Which of 9 crystals of space group R-3c that contain oxygen has a maximum atomic spin moment of 0.75 μB, within 0.10 μB? The maximum atomic spin moment is calculated with PBEsol in Quantum ESPRESSO, one candidate at a time. The table lists the mean nearest-neighbour distance of each candidate from earlier calculations.

```
candidate  mean nearest-neighbour distance (Å)
Sr3LiIrO6                                2.130
Fe2O3                                    1.869
Cr2O3                                    1.956
MnCO3                                    1.469
VBO3                                     1.509
FeBO3                                    1.509
FeCO3                                    1.457
LaVO3                                    2.057
NaSr3IrO6                                2.166
```

Among crystals of space group R-3c that contain oxygen, a larger mean nearest-neighbour distance has mostly gone with a smaller maximum atomic spin moment in earlier results. The search uses this to pick the next candidate.

First, FeBO3 is calculated: 3.68 μB. The result exceeds the target. NaSr3IrO6, whose mean nearest-neighbour distance is larger at 2.166 Å, follows and gives 0.81 μB. The crystal matches the target of 0.75 μB. The search ends after two runs.